**Search over share of Cl replaced by O for the maximum gap near the Fermi level of KCl (rock salt)**

This search looks for the share of Cl replaced by O that gives KCl (rock salt) a maximum gap near the Fermi level of 3.493 eV, with a tolerance of 0.040 eV. All runs use LDA in CP2K. The crystal structures were relaxed beforehand with r2SCAN. Runs are available only at 0, 6.25, 12.5 and 25 %.

Starting at 25 % gives a value of 3.029 eV. The starting setting lay at the limit of the range, and its value was below the target. All remaining candidates lay on one side of it. 12.5 % was tried next and gave 3.487 eV. The target of 3.493 eV is met within the tolerance, and the search is complete.